To establish the biaxial strain in the (010) plane that gives YSc3AlN5 (Cm) an in-plane stress of 3.45 GPa (tolerance 0.40 GPa), a series of PBEsol calculations was performed with GPAW. Runs are available at -1, -0.5, +0.5 and +1 % and at no other settings.

The first run was performed at -1 % and gave -4.44 GPa. The current result was too low, and given that more stretching needs more tensile stress, the appropriate next setting was +0.5 %. This run returned 1.88 GPa. From a linear estimate through the last two runs, the target should be reached at roughly +0.87 %. At +1 %, the closest accessible setting, the value was 3.57 GPa. The result is within the tolerance, and no further runs were needed. In total the search took three runs.

The runs set out above are listed again below, in the order in which they were completed.

| strain (%) | in-plane stress (GPa) |
|---|---|
| -1 | -4.44 |
| 0.5 | 1.88 |
| 1 | 3.57 |